**Searching crystals of space group Cm for a chosen effective hole mass**

The aim is to find, among 9 crystals of space group Cm, a crystal with an effective hole mass of 0.487 mₑ, allowing 0.060 mₑ. Calculations with LDA in GPAW with local orbitals are done for one candidate after another. All calculations start from crystal structures that were first relaxed with rev-vdW-DF2.

Earlier calculations provide the band gap for all of the candidates, summarised in the table that follows.

| candidate | band gap (eV) |
|---|---|
| I3ClF12 | 1.18 |
| Bi2Sb2TeSe3S2 | 0.45 |
| Ge4Te2SeS | 0.45 |
| BiSbSe2S | 0.35 |
| ICl3F12 | 1.44 |
| BiSbTe2S | 0.55 |
| WMoTe2Se2 | 0.76 |
| BiSbTeSeS | 0.42 |
| Bi2Sb2Te3SeS2 | 0.53 |

Earlier results for crystals of space group Cm show that those with a larger band gap mostly have a larger effective hole mass. This trend guides the choice among the candidates. We begin with I3ClF12, for which the calculation gives 1.724 mₑ. Being above the target, this result leads us to WMoTe2Se2, which has a smaller band gap of 0.76 eV. The calculation returns 1.450 mₑ. As the value is too high, the next candidate should have a smaller band gap. For Bi2Sb2TeSe3S2, with 0.45 eV, the calculation gives 0.859 mₑ. Since the value is too high, we move to a crystal with a smaller band gap, namely BiSbSe2S at 0.35 eV. Its result is 0.495 mₑ. That crystal meets the target within the tolerance, so the search concludes here, having taken four runs.